The question is which of 9 crystals of three elements has a longitudinal speed of sound of 5.69 km/s. A tolerance of 0.10 km/s is allowed. Each candidate is calculated one at a time with SevenNet-l3i5 in SevenNet. The following table shows the mean atomic mass for each candidate. These values are known in advance.

| candidate | mean atomic mass (u) |
|---|---|
| CuBiO2 (P4mm) | 76 |
| TiTaRu2 (P4/mmm) | 108 |
| Na2BeO2 (I4/mmm) | 17 |
| ZnHgS2 (P3m1) | 83 |
| CoNiCu2 (P4mm) | 61 |
| Mg3ZnO4 (Cmmm) | 25 |
| TiMnGa2 (Cmmm) | 61 |
| Fe3NiO4 (Pm-3m) | 36 |
| Hg7SeS6 (R3m) | 120 |

For crystals of three elements, mean atomic masses and longitudinal speeds of sound mostly move in opposite directions in earlier results. So a higher mean atomic mass points to a lower longitudinal speed of sound. The choice follows this rule.

1. The search begins with Na2BeO2. It gives 5.95 km/s.
2. Too high. The next candidate needs a higher mean atomic mass. We take Fe3NiO4, at 36 u. The result is 5.71 km/s.

This crystal meets the target of 5.69 km/s. The search stops here.